# Exercise: screening crystals of space group Pmn2_1 by minimum direct gap

Calculations with r2SCAN in VASP 6.6.1, one candidate at a time, are used to find which of 17 crystals of space group Pmn2_1 has a minimum direct gap of 2.88 eV, within 0.10 eV. The structures were not relaxed with the same method: that step was done earlier with PBEsol. The table below lists the candidates with their mean atomic mass, which is already known.

| candidate | mean atomic mass (u) |
|---|---|
| CdTeO4 | 50.67 |
| AlGaO3 | 28.94 |
| ZrTiO4 | 33.85 |
| Sn2SeS | 87.11 |
| InHO2 | 36.96 |
| CdSO4 | 34.74 |
| HgGeSe2 | 107.79 |
| HfWO5 | 63.19 |
| RuAsP | 68.99 |
| Li3PO4 | 14.47 |
| BaSrO4 | 48.16 |
| FePCl | 40.76 |
| OsSnO | 108.31 |
| AgSbF4 | 50.94 |
| AgBiF4 | 65.47 |
| TiWO5 | 44.53 |
| CdSeO4 | 42.56 |

For crystals of space group Pmn2_1, earlier results suggest that the minimum direct gap tends to be smaller when the mean atomic mass is higher. We let this guide the search. For the first candidate, Li3PO4, we obtain a minimum direct gap of 6.85 eV. This is too high, so we turn to a crystal with a higher mean atomic mass: RuAsP, with 68.99 u. It gives 1.02 eV. Drawing a straight line through the last two points, we expect the target near a mean atomic mass of 51.60 u. The closest remaining candidate is AgSbF4, at 50.94 u, which yields 2.83 eV. The result fits the target of 2.88 eV, so this is the crystal we wanted. In all, the search took three runs.